## Finding the biaxial strain in the (001) plane that gives NaLiPd6 (C2/m) a wanted density

I ask at which biaxial strain in the (001) plane the density of NaLiPd6 (C2/m) reaches 9.55 g/cm³, within 0.01 g/cm³, and answer it with PBEsol calculations in VASP. Calculations can be done at -2, -1, 0, +1 and +2 % and at no other settings.

The run at 0 % comes first and gives 9.47 g/cm³. With the value too low at this point, I use the fact that stretching a crystal usually lowers its density. Accordingly I run -1 % next, which gives 9.55 g/cm³. This result lies close enough to 9.55 g/cm³, and the search ends after two runs.